The density of states near the Fermi level is calculated with PBEsol in GPAW 26.7.0 for one candidate at a time, until one of 10 films that contain silicon gives 0.499 states/eV per atom within 0.020 states/eV per atom.

The mean nearest-neighbour distance of each candidate is known from earlier calculations and is listed below.

```
candidate,crystal structure,film,mean nearest-neighbour distance (Å)
Li2Si(11-20),R-3m,8.6 Å,2.469
Ta2Si(101),I4/mcm,5.8 Å,2.558
NbSi2(0001),P6_222,6.6 Å,2.582
Zr2Si(101),I4/mcm,6.2 Å,2.703
MnCoSi(010),Pnma,7.2 Å,2.311
W2MoSi5Ge(010),Cm,6.8 Å,2.544
Mg2Cu3Si(10-10),P6_3/mmc,8.6 Å,2.521
Ni2SiGe(010),Pmn2_1,15.8 Å,2.301
HfTiSi4(110),F222,8.5 Å,2.535
WMoSi4(010),P2_1/m,6.8 Å,2.547
```

For films that contain silicon, earlier calculations indicate that the density of states near the Fermi level is mostly higher where the mean nearest-neighbour distance is larger. Candidates are selected with this in mind. First, HfTiSi4(110) is calculated. Its density of states near the Fermi level is 0.593 states/eV per atom. The result is too high. Li2Si(11-20), whose mean nearest-neighbour distance is smaller at 2.469 Å, follows and gives 0.207 states/eV per atom. A straight line through the last two points meets the target at a mean nearest-neighbour distance of about 2.519 Å. The nearest remaining crystal is Mg2Cu3Si(10-10) (2.521 Å), which gives 0.318 states/eV per atom. The search was ended without a match. From the results obtained and the rule applied in the search, the wanted crystal is expected to have a mean nearest-neighbour distance between 2.521 Å and 2.535 Å, but none of the untried candidates falls in this range. The closest value was found for HfTiSi4(110), at 0.593 states/eV per atom.